Calculations with PBE in VASP were used to locate the strain along [001] under uniaxial stress at which the transverse strain of ZrHfNb2O8 (P2/m) came to 0.60 %, within 0.06 %. Only the settings -1.6, -0.8, +0.8 and +1.6 % were available for the calculations.

The starting point was +1.6 %, with a result of −0.60 %.

The next step followed from the fact that a crystal that is stretched in one direction usually shrinks across it. Given that the value so far was too low, −0.8 % was evaluated and produced 0.32 %.

A straight line through the last two runs reached the target at about −1.53 %. The nearest available setting, −1.6 %, gave 0.64 %.

This met the target of 0.60 % within the tolerance, completing the search after three runs.